**Search among oxygen vacancies in crystals that contain oxygen for a specified defect formation energy**

For a set of 8 oxygen vacancies in crystals that contain oxygen, a candidate with a defect formation energy of 5.1 eV, within 0.1 eV, was sought. The calculations were performed with Quantum ESPRESSO and PBEsol, one candidate at a time.

Earlier calculations provide the maximum shift of a host atom for every candidate. These values are given below.

```
candidate  crystal structure                                      defect  max. shift of a host atom (Å)
Ca6SeSO4               P-3m1   O vacancy (site 2 of 2), cell of 35 atoms                            0.1
LiTaO3                   R3c                 O vacancy, cell of 39 atoms                            0.1
MnSnO4                  P2/m   O vacancy (3-fold site), cell of 23 atoms                            0.1
La2SO2                 P-3m1                 O vacancy, cell of 29 atoms                            0.1
BaTiO3                   R3m                 O vacancy, cell of 34 atoms                            0.3
HfTiPb2O6               P4mm  O vacancy (next to 2 Hf), cell of 29 atoms                            0.5
In2MoO6                P-31m                 O vacancy, cell of 26 atoms                            0.6
ZrHf3O8                I-42m  O vacancy (next to 2 Hf), cell of 23 atoms                            0.1
```

Candidates were selected with the help of earlier results for oxygen vacancies in crystals that contain oxygen, which show that a larger maximum shift of a host atom mostly coincides with a lower defect formation energy.

The search was started with the O vacancy in La2SO2, giving 6.4 eV.

Since the value exceeded the target, the O vacancy in BaTiO3, with a larger maximum shift of a host atom of 0.3 Å, was calculated next, yielding 5.1 eV.

This crystal is therefore the one that was sought, and the search was ended.